Tuning the formation energy of CdHg3Te3S (Pmm2) by share of Hg replaced by Mg

Target: a formation energy of -0.8690 eV/atom for CdHg3Te3S (Pmm2), within 0.0300 eV/atom. Parameter: share of Hg replaced by Mg. Method: PBE in GPAW 26.7.0. Settings other than 0, 33.3, 66.7 and 100 % cannot be run.

The search starts at 66.7 %, with a result of -0.6507 eV/atom. The value is too high, and the direction of change is not yet known, so a second run is made at 33.3 %, giving -0.4449 eV/atom.

Since the step increased the deviation, the setting is moved to the other side, to 100 %, giving -0.8817 eV/atom. This meets the target of -0.8690 eV/atom within the tolerance, and the search stops here.